At which biaxial strain in the (010) plane does the volume per atom of LaLuO3 (Pnma) come to 14.54 Å³, within 0.02 Å³? The question is addressed by calculations with PBEsol, carried out in VASP. Because the runs were restricted to -0.8, 0, +0.8 and +1.6 %, intermediate settings are not considered here.

Starting at 0 %, the calculation returns 14.41 Å³. Given that stretching a crystal usually gives it more volume, and that the present value is too low, the setting +0.8 % follows. Its result is 14.53 Å³. With this value inside the tolerance, no further runs are needed.